The aim here is to find the share of Ni replaced by Pt at which AlNi3 (Cu3Au type) has a Poisson's ratio of 0.2993, to within 0.0009. The runs were done with PBEsol in the unnamed plane-wave code. Calculations are available only at the following settings: 0, 16.7, 50, 83.3 and 100 %.

A first calculation at 83.3 % yields 0.3098. That is too high, and one run alone does not show which way to move, so a second run was made at 50 %. It gives 0.3061.

The last step went the right way but not far enough, so the next run is at 16.7 %, further on. It gives 0.2994. This is within the tolerance of the target, so the search stops here after three runs.